## The pressure that gives NbC (rock salt) a chosen longitudinal speed of sound

At which pressure does the longitudinal speed of sound of NbC (rock salt) come to 8.840 km/s, within 0.010 km/s? Calculations with PBEsol in VASP answer this. Runs are possible at 0, 2, 4 and 6 GPa only.

The first run, at 6 GPa, gives 9.031 km/s.
The first result, from a setting at the end of the range, lies above the target. The remaining settings all lie on one side, and the search picks 4 GPa from them. This run returns 8.968 km/s.
By a linear estimate from the last two runs, the target lies at about -0.1 GPa. At the nearest setting, 0 GPa, the result is 8.837 km/s.
The value falls within the tolerance of the target, which ends the search.